This section shows how to search a set of 13 crystals of three elements for a bulk modulus of 180.3 GPa, within 8.0 GPa. The bulk modulus of each candidate is calculated in turn with PET-OMat-S in UPET. Before we begin, it is helpful to see the mean nearest-neighbour distance of each candidate. The values in the table come from earlier calculations.

| candidate | mean nearest-neighbour distance (Å) |
|---|---|
| Fe4Co3Pt (Im-3m) | 2.519 |
| Co3Ni3W2 (Amm2) | 2.513 |
| ZnHgSe2 (P6_3mc) | 2.547 |
| Fe3Co2Pt (P4/mmm) | 2.494 |
| HfZnN2 (I4_1/amd) | 2.191 |
| CrMo2N3 (Cmc2_1) | 2.102 |
| Fe2NiPt (I4/mmm) | 2.543 |
| Hf3NbO8 (P2/m) | 2.079 |
| Al3Cu2Ru (P4/mmm) | 2.582 |
| Ta3VO8 (Cmmm) | 2.017 |
| NiCuRu (P3m1) | 2.533 |
| Ta3RuO8 (Cmmm) | 2.017 |
| Si5Ge10Sn (Imm2) | 2.445 |

To choose among the candidates, we can draw on earlier results for crystals of three elements. In these, crystals with a larger mean nearest-neighbour distance mostly have a lower bulk modulus.

To begin with, we calculate ZnHgSe2 and find a bulk modulus of 47.1 GPa. This is too low, so we next choose a crystal with a smaller mean nearest-neighbour distance: CrMo2N3, whose mean nearest-neighbour distance is 2.102 Å. It gives 290.7 GPa. This is too high, so we next choose a crystal with a larger mean nearest-neighbour distance: Si5Ge10Sn, whose mean nearest-neighbour distance is 2.445 Å. It gives 61.7 GPa. Since the value is too low, the next candidate should have a smaller mean nearest-neighbour distance. We take HfZnN2 (2.191 Å) and find 179.5 GPa. This crystal meets the target within the tolerance, which concludes the search.